## Screening of antimony-doped crystals for a prescribed substitution energy

The substitution energy is calculated with r2SCAN in the unnamed plane-wave code for one candidate at a time, until one of 15 antimony-doped crystals gives 6.76 eV within 0.30 eV. The distance to the site's neighbours of each candidate is known from earlier calculations and is listed below.

| candidate | crystal structure | defect | mean distance to neighbours (Å) |
|---|---|---|---|
| Co | hcp | Sb-doped, cell of 36 atoms | 2.5814 |
| SiGe4Sn5 | R3m | Sb-doped, cell of 30 atoms | 2.8277 |
| BeS | zinc blende | Sb-doped, cell of 54 atoms | 2.3451 |
| Al | fcc | Sb-doped, cell of 36 atoms | 2.9296 |
| CuAgHgGeTe4 | I-4 | Sb-doped, cell of 32 atoms | 2.8615 |
| Cu2GeSe2S | Imm2 | Sb-doped, cell of 30 atoms | 2.6555 |
| Sn4As3 | R-3m | Sb-doped, cell of 28 atoms | 3.0157 |
| HfSn3SeS7 | R3m | Sb-doped, cell of 48 atoms | 2.6304 |
| Si3SnO8 | P2/m | Sb-doped, cell of 48 atoms | 2.0621 |
| Cu2GeSe3 | Imm2 | Sb-doped, cell of 30 atoms | 2.5193 |
| Bi2S3 | – | Sb-doped, sheet, cell of 30 atoms | 3.1095 |
| MoP | WC type | Sb-doped, cell of 36 atoms | 2.6178 |
| Cu3AsS4 | Pmn2_1 | Sb-doped, cell of 32 atoms | 2.5170 |
| Zr5Si3 | P6_3/mcm | Sb-doped, cell of 48 atoms | 3.0054 |
| MgCN2 | P6_3/mmc | Sb-doped, cell of 72 atoms | 2.4796 |

Among antimony-doped crystals, a larger distance to the site's neighbours has mostly been found together with a lower substitution energy in earlier calculations, and the search is guided accordingly.

First, Sb-doped Cu3AsS4 is calculated. Its substitution energy is 1.76 eV. Since the value is too low, Sb-doped Si3SnO8 is calculated next for its smaller distance to the site's neighbours of 2.0621 Å. The result is 6.62 eV. The search among the crystals ends here, since this one fulfils the condition.